For Fe2Si (P6_3/mmc), the density is to be brought to 7.14 g/cm³ within 0.01 g/cm³ by choosing the pressure. Runs use PBEsol in VASP 6.6.1. The available settings are 0, 1.5, 3 and 6 GPa, and no others.

A first run is made at 6 GPa. It gives 7.34 g/cm³. The value so far is too high. Since pressure raises the density, the next setting is 3 GPa, on the side this points to. It gives 7.24 g/cm³. A straight line through the last two runs reaches the target at about 0.0 GPa. The nearest available setting, 0 GPa, gives 7.14 g/cm³. The result is within the tolerance. The search is complete after three runs.